### Finding the biaxial strain in the (110) plane that gives AlP (zinc blende) a chosen minimum direct gap

Using CP2K with LDA, we search for the biaxial strain in the (110) plane at which AlP (zinc blende) reaches a minimum direct gap of 2.9 eV, within 0.1 eV. Calculations are available only at the following settings: -1.2, 0, +1.2 and +2.4 %.

At 0 %, the first calculation gives 3.2 eV. The result is too high, but one run says nothing about the direction. A second run at +1.2 % gives 3.0 eV. The search therefore ends after two runs, since the result is within the tolerance.